Find one of 15 films with (11-20) faces whose ionisation energy is 6.26 eV, within 0.08 eV. You compute the candidates one after another using PBE in VASP 6.6.1.

For each candidate we already know the band gap from previous calculations, as the table shows.

```
candidate          crystal structure   film  band gap (eV)
Mg2ZnCdS4(11-20)                P3m1  6.0 Å          2.636
AgSnTeSe(11-20)                  R3m  8.4 Å          0.252
CdPb3S4(11-20)                  R-3m  6.2 Å          0.496
RbLuSO(11-20)                    R3m  5.5 Å          1.988
Al2O3(11-20)                     R-3  9.7 Å          3.680
MgZnCdO3(11-20)                 P3m1  7.8 Å          1.018
MgZn2HgO4(11-20)                P3m1  6.7 Å          1.018
SnPb4S5(11-20)                  R-3m  4.2 Å          1.555
Al2TeC(11-20)                    R3m  9.2 Å          0.484
Al5As2P3(11-20)                  R3m  5.9 Å          0.375
Ga4CdAs4Se(11-20)                R3m  6.2 Å          0.605
ZnBeSe2(11-20)                  P3m1  3.9 Å          3.302
TiSiC2(11-20)                   P3m1  4.9 Å          0.388
CdHgTeS(11-20)                  P3m1  4.5 Å          1.794
SrMg2N2(11-20)                 P-3m1  7.3 Å          0.647
```

Past results for films with (11-20) faces guide the search. In these crystals a larger band gap mostly means a higher ionisation energy.

You start with RbLuSO(11-20), which gives 4.21 eV.

Since the value falls short of the target, Al2O3(11-20) comes next, with a larger band gap of 3.680 eV. It gives 7.35 eV.

A linear estimate from the last two results points to a band gap near 3.093 eV. The closest remaining candidate is ZnBeSe2(11-20) (3.302 eV), which yields 6.25 eV.

The value is close enough to 6.26 eV, so this crystal is the answer.